Which pressure brings the density of YNbO4 (Cmmm) to 5.45 g/cm³, within 0.02 g/cm³? r2SCAN calculations in VASP 6.6.1 give the answer. Settings are limited to 0, 3, 6 and 12 GPa.

First run at 0 GPa: 5.13 g/cm³. The value so far is too low. Since pressure raises the density, the next run uses 3 GPa, which gives 5.22 g/cm³.

Drawing a straight line through the last two results puts the target near 10.7 GPa. The closest available setting is 12 GPa, which gives 5.44 g/cm³. The result is within tolerance, which ends the search after three runs.

The table lists every run from this page in the order it was made.

| pressure (GPa) | density (g/cm³) |
|---|---|
| 0 | 5.13 |
| 3 | 5.22 |
| 12 | 5.44 |